### Ionisation energy target across films with (11-20) faces

Search across 12 films with (11-20) faces. Target ionisation energy: 5.544 eV ± 0.080 eV. Each candidate is run with PBEsol in Quantum ESPRESSO. Band gap of the candidates, from earlier calculations:

```
candidate	crystal structure	film	band gap (eV)
ScAlN2(11-20)	R-3m	6.0 Å	1.203
BeSiP2(11-20)	R3m	7.2 Å	0.446
AgInTe2(11-20)	P3m1	4.6 Å	1.657
AlGa3AsP3(11-20)	R3m	7.8 Å	1.092
MgZn2P2(11-20)	P-3m1	3.9 Å	1.444
AlGaIn3P5(11-20)	R3m	4.0 Å	1.850
Ba2CaF6(11-20)	P-3m1	6.3 Å	5.438
AlGaSbP(11-20)	P3m1	12.3 Å	0.676
GaInCu2O4(11-20)	P-3m1	7.8 Å	0.294
ZnSnTe3(11-20)	R3m	4.2 Å	0.871
La2CuAgSi2(11-20)	P-6m2	4.2 Å	0.149
Y3AlN4(11-20)	R-3m	6.7 Å	1.118
```

Earlier results on films with (11-20) faces show a trend: where band gap is larger, ionisation energy is mostly higher. Candidates are chosen with this in mind.

AgInTe2(11-20) is run first and gives 5.381 eV. Result too low. Next candidate AlGaIn3P5(11-20), band gap 1.850 eV, larger than before. Result 5.596 eV. Match found after two runs: this is the crystal that was sought.